For NaZnAs (P4/nmm), we searched for the biaxial strain in the (001) plane that brings the maximum zone-centre phonon frequency without LO shift to 226.04 cm⁻¹, allowing a deviation of 0.50 cm⁻¹, using r2SCAN as implemented in GPAW. Runs are available at 0, +0.75, +1.5 and +2.25 % and at no other settings.

The first run, at +2.25 %, gives 218.81 cm⁻¹. Because the first run was already at a limit of the range and came out too low, the remaining choices all fall on one side. +0.75 % was next in line and produced 225.09 cm⁻¹.

Since the previous step had not gone far enough, we moved further in the same direction, to 0 %, which gives 227.68 cm⁻¹. We could not find a setting within the tolerance of the target. The neighbouring settings 0 % and +0.75 % give results on either side of 226.04 cm⁻¹, and +0.75 % is the closer one at 225.09 cm⁻¹. A linear estimate between them reaches the target near +0.47 %.